Among 11 films that contain tin, we seek one with an ionisation energy of 5.498 eV to within 0.090 eV, calculating the ionisation energy with HSE06 in VASP for one candidate at a time. Prior to these calculations, all structures were relaxed using PBEsol. The candidates are listed below together with their band gap, as obtained in earlier calculations.

| candidate | crystal structure | film | band gap (eV) |
|---|---|---|---|
| Si2Ge3Sn(100) | I-4m2 | 6.1 Å, H-capped | 1.748 |
| SnPbF4(001) | – | 8 Å, Sn at the surface | 4.950 |
| Sn2SbBr(11-20) | P-6m2 | 4.3 Å | 0.746 |
| Ge2SnTe2Se(010) | Cm | 4.2 Å | 1.078 |
| SnSiO4(110) | C222_1 | 15.3 Å | 4.274 |
| SnPb2Te2Se(10-10) | P-3m1 | 7.7 Å | 0.998 |
| ZnSnAs2(110) | I-42d | 4.1 Å | 1.504 |
| Si5Sn(11-20) | P3m1 | 4.0 Å, H-capped | 2.803 |
| Sn3Te2Se(10-10) | P-3m1 | 15.1 Å | 0.333 |
| GeSnO4(001) | P-42_1m | 18.3 Å | 1.760 |
| SnS2(001) | Fd-3m | 10.3 Å | 1.760 |

Among films that contain tin, previous calculations show that a larger band gap generally accompanies a higher ionisation energy. The selection is informed by this correlation.

We begin with SnSiO4(110), for which the ionisation energy is 9.563 eV. The result is above the target, so Sn3Te2Se(10-10), with a smaller band gap of 0.333 eV, is calculated next and gives 4.391 eV. A straight line through the last two results places the target at a band gap of about 1.177 eV. Of the remaining candidates, Ge2SnTe2Se(010) (1.078 eV) comes closest and gives 4.787 eV. A linear estimate from the last two results suggests that the target corresponds to a band gap near 2.416 eV. The nearest remaining candidate is Si5Sn(11-20), with 2.803 eV, which yields 5.521 eV. As this matches the target within the tolerance, the crystal sought has been found and the search terminates.